Searching crystals of space group P4mm that contain platinum for a target formation energy

We look for a crystal among 8 crystals of space group P4mm that contain platinum whose formation energy is −0.6460 eV/atom, to within 0.0070 eV/atom. Each candidate is calculated separately with PBEsol, using VASP 6.6.1.

The table below lists the volume per atom of each candidate, known from earlier calculations.

```
candidate,volume per atom (Å³)
CoNi3Pt4,12.897
Mn2Ni3Pt3,12.751
CoNi4Pd2Pt,12.147
MnFe6PdPt2,12.313
MnCoPdPt,13.521
Mn3Ni2Pt3,13.178
Mn2Fe2Co3Pt7,13.433
Al2CoPt3,13.558
```

Earlier results for crystals of space group P4mm that contain platinum show that those with a larger volume per atom mostly have a lower formation energy. This guides the choice of the next candidate.

The first calculation, for MnCoPdPt, gives −0.0571 eV/atom.

That is too high, so a crystal with a larger volume per atom is next: Al2CoPt3, with a volume per atom of 13.558 Å³. It gives −0.6442 eV/atom.

This crystal is therefore the one we were looking for, and the search ends after two runs.